The aim is to find the share of Ga replaced by Al at which the effective electron mass of GaN (wurtzite) comes to 0.297 mₑ, within 0.004 mₑ, using PBE calculations in VASP. Calculations can be carried out only at the following settings: 0, 16.7, 50, 83.3 and 100 %.

At 50 %, the first run gives 0.245 mₑ.
The result lies below the target, but one run cannot tell which way to move. At 16.7 %, the second run gives 0.188 mₑ.
Using a straight line through the last two runs, the estimate is about 80 %. The nearest setting, 83.3 %, yields 0.285 mₑ.
This moved toward the target without reaching it, so 100 % is tried next and gives 0.295 mₑ.
This meets the target of 0.297 mₑ within the tolerance, and no further runs are needed after four runs.